**Screening of crystals of space group Pm that contain sulfur for a chosen density**

The question here is which of 10 crystals of space group Pm that contain sulfur has a density of 8.40 g/cm³, within 0.20 g/cm³. I calculated the density for one candidate at a time with PBEsol in VASP. For all candidates the mean atomic mass is known beforehand, as shown here.

| candidate | mean atomic mass (u) |
|---|---|
| Zn6TeSe3S2 | 68 |
| Sb4Se3SI4 | 105 |
| Zn3Cd2HgS6 | 68 |
| MgCd2HgSe2S2 | 84 |
| ZnBe3SO3 | 22 |
| Pb6Te2Se3S | 147 |
| Cd6TeSe3S2 | 92 |
| Hg6TeSe3S2 | 136 |
| Mg3CdSe2S2 | 51 |
| Zn3CdSeS3 | 60 |

Earlier results for crystals of space group Pm that contain sulfur show that those with a higher mean atomic mass mostly have a higher density, and I used this to guide the choice.

A first calculation for Cd6TeSe3S2 gave 5.46 g/cm³.

As the result was below the target, the next candidate needed a higher mean atomic mass. Pb6Te2Se3S, with 147 u, gave 8.28 g/cm³.

This crystal is the one that was sought, and the search ended after two runs.